## Tuning the in-plane stress of LiSbSe2 (Cm) by biaxial strain in the (001) plane

Target: in-plane stress of LiSbSe2 (Cm) equal to -2.93 GPa, tolerance 0.40 GPa. Variable: biaxial strain in the (001) plane. Method: PET-OMAD-S. Program: UPET. Runs are available only at the following settings: -3, -1.5, +1.5 and +3 %.

The initial calculation at -3 % yields -3.99 GPa. As more stretching needs more tensile stress, a value that is too low indicates on which side to continue. The next run uses +1.5 % and yields 1.34 GPa. Assuming a linear dependence between the last two runs gives -2.1 %. The closest setting available, -1.5 %, yields -1.79 GPa. Result of the search: no suitable setting. The target value -2.93 GPa lies between the results for the neighbouring settings -3 % and -1.5 %. Of these, -3 % is closer, at -3.99 GPa. Interpolating linearly between them places the target near -2.3 %.

The table records each run in the sequence in which it was performed.

```
strain (%)	in-plane stress (GPa)
-3	-3.99
1.5	1.34
-1.5	-1.79
```